## Identifying a crystal of specified substitution energy among point defects in crystals that contain indium

Calculations with PBEsol, performed in SIESTA 5.4.2 for one candidate at a time, are used to find which of 9 point defects in crystals that contain indium has a substitution energy of 0.87 eV to within 0.10 eV. Values of the distance to the site's neighbours from earlier calculations are listed below for all candidates.

```
candidate	crystal structure	defect	mean distance to neighbours (Å)
Sc3In2N5	C2/m	Ti-doped, cell of 30 atoms	2.168
MgIn2S4	I4_1/amd	Si-doped, cell of 28 atoms	2.416
In2Pt	antifluorite	Mn-doped, cell of 24 atoms	2.748
InAs	zinc blende	Sr-doped, cell of 32 atoms	2.933
AlInSbP	Pmm2	Ge-doped, cell of 32 atoms	2.545
GaIn2As2P	P3m1	Hg-doped, cell of 24 atoms	2.595
ScInCu2O4	P2/m	Si-doped, cell of 32 atoms	1.830
LiInO	Cmmm	Mg-doped, −0.8% biaxial strain in the (110) plane, cell of 24 atoms	1.933
Li4La2InTl	R-3m	Zn-doped, cell of 32 atoms	3.007
```

For point defects in crystals that contain indium, earlier results indicate that the substitution energy is mostly higher where the distance to the site's neighbours is larger. This trend is used to choose the next candidate.

Mg-doped LiInO is calculated first. Its substitution energy is -1.17 eV. This is too low, so a crystal with a larger distance to the site's neighbours is taken next. The choice is Hg-doped GaIn2As2P, with a distance to the site's neighbours of 2.595 Å, and it gives 0.88 eV. It is thus the crystal that was sought, and the search ends here.